Goal: the strain along [001] under uniaxial stress at which the mean nearest-neighbour distance of MnCo (CsCl type) reaches 2.418 Å, within 0.001 Å. Calculations with LDA in GPAW 26.7.0 answer this. The available settings are limited to 0, +1.5, +3 and +4.5 %.

Starting at 0 % gives 2.406 Å.

The value so far is too low. Since stretching a crystal usually moves its atoms apart, the next run used +1.5 %, which gave 2.410 Å.

By a straight line through the last two points, the target lies near +4.5 %. At +4.5 %, the closest available, the result is 2.418 Å.

This is within tolerance of the target, so the search ends.